Calculations with PET-MAD-S 1.6 in UPET 0.3.1 are made one candidate at a time to find which of 13 crystals of space group P-43m has a bulk modulus of 64.6 GPa, within 4.0 GPa. Earlier calculations give the following values of mean nearest-neighbour distance for the candidates.

| candidate | mean nearest-neighbour distance (Å) |
|---|---|
| Al3GaP4 | 2.368 |
| SiGe7 | 2.430 |
| Zn3CdS4 | 2.369 |
| In4SbAs3 | 2.676 |
| Cd4SeS3 | 2.563 |
| In4Sb3As | 2.736 |
| GaIn3Sb4 | 2.740 |
| Zn4SeS3 | 2.356 |
| B4P3N | 1.797 |
| Hg4SeS3 | 2.589 |
| Hg4Se3S | 2.624 |
| Ti4GeC3 | 2.115 |
| Na5Ag3Se4 | 2.834 |

In earlier results for crystals of space group P-43m, the bulk modulus is mostly lower when the mean nearest-neighbour distance is larger. This relation is used to select the next candidate.

1. First, Na5Ag3Se4 is calculated. Its bulk modulus is 35.5 GPa.
2. Too low. Moving to a smaller mean nearest-neighbour distance, the next candidate is Hg4Se3S (2.624 Å), with a result of 48.3 GPa.
3. From a straight line through the last two results, the target corresponds to a mean nearest-neighbour distance of about 2.357 Å. The nearest candidate left is Zn4SeS3, with 2.356 Å. It gives 71.1 GPa.
4. A linear estimate based on the last two results points to a mean nearest-neighbour distance of about 2.432 Å, and SiGe7, the nearest remaining candidate at 2.430 Å, yields 65.1 GPa.

The search ends here, since this crystal meets the target within the tolerance.